### Finding the thickness of a film with (0001) faces at which Na3Sb (P6_3/mmc) reaches a target mean nearest-neighbour distance

To find the thickness of a film with (0001) faces that gives Na3Sb (P6_3/mmc) a mean nearest-neighbour distance of 3.099 Å (within 0.002 Å), I ran a series of r2SCAN calculations in VASP 6.6.1. The set of settings is fixed at 4.8, 9.5, 14.3 and 19.1 Å, and runs outside that set are not possible.

At 9.5 Å the result is 3.074 Å. The value is below the target. With only one point the direction is unknown, so I tried 4.8 Å next, which gives 3.042 Å. That moved away from the target, so I went to the other side, to 14.3 Å, which gives 3.093 Å. The last step went the right way but not far enough, so the next run is at 19.1 Å, further on. It gives 3.099 Å. This result is close enough to 3.099 Å, and the search ends after four runs.

Below is a summary of the runs discussed so far, listed in the order they were done.

| thickness (Å) | mean nearest-neighbour distance (Å) |
|---|---|
| 9.5 | 3.074 |
| 4.8 | 3.042 |
| 14.3 | 3.093 |
| 19.1 | 3.099 |